Among 11 crystals of space group P2/m, one with a formation energy of −2.29 eV/atom, within 0.09 eV/atom, was to be found. Candidates were calculated one at a time with MACE-MPA-0 in MACE 0.3.16.

The table below gives the mean nearest-neighbour distance for each candidate, as obtained in earlier calculations.

```
candidate   mean nearest-neighbour distance (Å)
CrCoSn2                                    2.64
Y4AsClO4                                   2.39
TaVC2                                      2.11
ScCdS2Cl                                   2.58
Co2PtRuSi8                                 2.33
Ta2VMn                                     2.63
TaNbSe5                                    2.46
FeNi2Pt                                    2.51
ScAlCu2O4                                  1.89
Zr2HfN3                                    2.27
Ag3Pt                                      2.82
```

Earlier results for crystals of space group P2/m show that those with a larger mean nearest-neighbour distance mostly have a higher formation energy, and this was used to guide the choice of candidates.

The first candidate taken was Co2PtRuSi8, and its formation energy came out as −0.43 eV/atom.

To bring the result down, ScAlCu2O4 was taken next, as its mean nearest-neighbour distance of 1.89 Å is smaller. It gave −2.31 eV/atom.

The target of −2.29 eV/atom is met within the tolerance, so this crystal is the one that was sought.